This entry searches 10 potassium-doped crystals for one with a substitution energy of 2.883 eV, within 0.200 eV. Candidates are calculated one by one with PBE in VASP 6.6.1. The distance to the site's neighbours of each candidate is known from earlier calculations. The table lists them.

```
candidate   crystal structure                     defect  mean distance to neighbours (Å)
BaPtP                   P2_13  K-doped, cell of 24 atoms                             3.69
Sr2ZrHfO6                I4/m  K-doped, cell of 40 atoms                             2.92
Rb                        bcc  K-doped, cell of 32 atoms                             4.85
SrBe3O4                 P-62c  K-doped, cell of 48 atoms                             2.92
RbCu4S3                P4/mmm  K-doped, cell of 32 atoms                             3.69
Cs2BaHfS4               P-3m1  K-doped, cell of 32 atoms                             3.14
Sr2HfTiO6                I4/m  K-doped, cell of 30 atoms                             2.90
Ba3Zr2HfO9             P4/mmm  K-doped, cell of 30 atoms                             3.03
Rb4Au7Sn2                R-3m  K-doped, cell of 26 atoms                             3.92
NaMo3Se3               P6_3/m  K-doped, cell of 28 atoms                             3.52
```

For potassium-doped crystals, earlier results indicate that the substitution energy is mostly lower where the distance to the site's neighbours is larger. The search uses this to decide which candidate to try.

1. The search starts with K-doped Rb4Au7Sn2. The result is 0.041 eV.
2. Below the target. A smaller distance to the site's neighbours is needed, so K-doped Ba3Zr2HfO9 comes next, with 3.03 Å. Its result is 3.977 eV.
3. By a straight line through the two latest results, the target lies near a distance to the site's neighbours of 3.28 Å. K-doped Cs2BaHfS4 is closest among the rest, at 3.14 Å, and gives 2.988 eV.

K-doped Cs2BaHfS4 gives 2.988 eV, which meets the target. Total: three runs.